**Looking through crystals of three elements for the required effective electron mass**

My aim is a crystal among 10 crystals of three elements with an effective electron mass of 0.48 mₑ, give or take 0.01 mₑ. I run rSCAN calculations in VASP 6.6.1 for one candidate after another. I did not relax the structures in this step. They come from an earlier relaxation with PBE+D3(BJ).

I start from earlier calculations, which give the minimum direct gap for every candidate:

| candidate | structure | minimum direct gap (eV) |
|---|---|---|
| B4PN3 | Imm2 | 1.419 |
| PtSnS4 | C2/m | 1.417 |
| GaInSe2 | P6_3mc | 0.810 |
| SiPbN2 | R3m | 1.750 |
| SiGeN2 | R3m | 2.433 |
| B2PN | Cmm2 | 1.105 |
| BaSiN2 | R3m | 1.451 |
| In2SeS | P-3m1 | 0.977 |
| In4Se3S | P3m1 | 0.774 |
| Al4Se3S | P3m1 | 2.753 |

To choose the next candidate, I relied on earlier results for crystals of three elements: in these, a larger minimum direct gap mostly comes with a larger effective electron mass.

The first calculation, for In2SeS, gives 0.13 mₑ. The value is too low. So the next pick is SiPbN2, whose minimum direct gap is larger, at 1.750 eV. It gives 0.38 mₑ. The value is below the target. I therefore chose SiGeN2, with its larger minimum direct gap of 2.433 eV, and got 0.48 mₑ. This is the crystal I was looking for, so the search ends after three runs.